Which of 11 crystals of space group Pma2 that contain oxygen has a density of 4.763 g/cm³, within 0.200 g/cm³? The density is calculated for one candidate at a time with rev-vdW-DF2 in VASP. The following table gives the mean atomic mass, already known, for each candidate.

```
candidate  mean atomic mass (u)
CuBiO2                     76.1
Au2TeO3                    94.9
InCuO                      64.8
LiInO                      45.9
BaSnO2                     72.0
Na2TeO3                    36.9
Ag2TeO3                    65.2
InAuO                     109.3
GeSnO2                     55.8
In2TeO3                    67.5
BaPbO2                     94.1
```

Earlier results for crystals of space group Pma2 that contain oxygen show that those with a higher mean atomic mass mostly have a higher density. This guides the choice.

The first calculation, for BaPbO2, gives a density of 7.822 g/cm³.

The result lies above the target. A crystal with a lower mean atomic mass comes next, GeSnO2 (55.8 u), and gives 5.552 g/cm³.

Drawing a straight line through the last two points gives a mean atomic mass of about 42.5 u for the target. LiInO, with 45.9 u, is the nearest remaining candidate and gives 4.815 g/cm³.

This crystal is the match, and the search concludes.